Reaching a wanted density in VPt (Pmma) by adjusting the strain along [100] under uniaxial stress

We now ask at which strain along [100] under uniaxial stress the density of VPt (Pmma) reaches 14.19 g/cm³, to within 0.01 g/cm³, and we answer this with calculations using MACE-MPA-0 in MACE. We should keep in mind that runs are possible only at 0, +1.2, +2.4 and +3.6 %.

The search opens with a run at 0 %, which gives 14.27 g/cm³. So far the result is too high. Physics tells us that stretching a crystal usually lowers its density, and following that hint we move to +1.2 %, where the value comes out at 14.19 g/cm³. That falls within the tolerance, so no further runs are needed, and the search is complete after two runs.